For VSnSe4 (P2/m), we seek the strain along [001] under uniaxial stress at which the maximum atomic spin moment equals 0.734 μB within 0.010 μB, using PBE+D3(BJ) calculations in VASP. For reference, the available settings are 0, +1.2, +2.4 and +3.6 %, and no others.

The search starts at 0 %, with a result of 0.931 μB. A value above the target at the outermost setting leaves settings on one side only. The next, +2.4 %, yields 0.837 μB. That was a step in the right direction, though too short. At +3.6 %, further along, the result is 0.738 μB. This falls within the tolerance, so the search is complete.